Our aim was to find a candidate among 9 crystals that contain zirconium with a band gap within 0.10 eV of 1.99 eV. The calculations were done one crystal at a time in SIESTA with PBE.

For each candidate, the formation energy is known from previous calculations:

| candidate | structure | formation energy (eV/atom) |
|---|---|---|
| ZrNiSi2 | Pmn2_1 | -0.649 |
| K2ZrB2O6 | R-3m | -2.677 |
| Zr3HfSe8 | Pmm2 | -1.110 |
| ZrTi3Se8 | Cmmm | -1.085 |
| Zr2GeO6 | P-3m1 | -2.575 |
| ZrTa | P-3m1 | 0.259 |
| Zr2HfVO8 | Pmm2 | -3.095 |
| ZrHfGe2O6 | P4/mmm | -2.145 |
| Sr2ZrHfO6 | Amm2 | -3.479 |

To pick candidates, we used a trend from earlier results for crystals that contain zirconium. There, a higher formation energy mostly comes with a smaller band gap. First we calculated ZrTa: 0.00 eV. This is too low, so next we tried a crystal with a lower formation energy: Zr3HfSe8, whose formation energy is -1.110 eV/atom. It gives 0.43 eV. Since this is too low, the next candidate should have a lower formation energy. We chose Zr2GeO6 (-2.575 eV/atom) and got 1.95 eV. This matches 1.99 eV within the tolerance, so the search is over.